The aim here is to find the biaxial strain in the (010) plane that gives WMo (Ama2) a volume per atom of 16.18 Å³ within 0.03 Å³. All calculations were done with PBEsol in GPAW. Only 0, +1.2, +2.4 and +3.6 % can be used as settings.

At 0 %, the first calculation yields 15.76 Å³.

I found the value to be too low. As stretching a crystal usually gives it more volume, the next setting to try was +2.4 %, and it gave 16.17 Å³. That is close enough to the target of 16.18 Å³, and no further runs were needed.